Finding the biaxial strain in the (110) plane that gives Pb2SeS (P4/mmm) a chosen in-plane stress

Calculations with PBEsol+SOC in VASP 6.6.1 are used to find the biaxial strain in the (110) plane at which the in-plane stress of Pb2SeS (P4/mmm) comes to -1.84 GPa, within 0.40 GPa. Runs are possible at -2.4, -1.2, +1.2 and +2.4 %, and not at any setting in between.

The result of the first run, at -2.4 %, is -4.40 GPa. It is known that more stretching needs more tensile stress. As the value obtained so far is too low, the search moves to -1.2 %, and the result there is -2.03 GPa. The result lies within the tolerance, and the search stops here.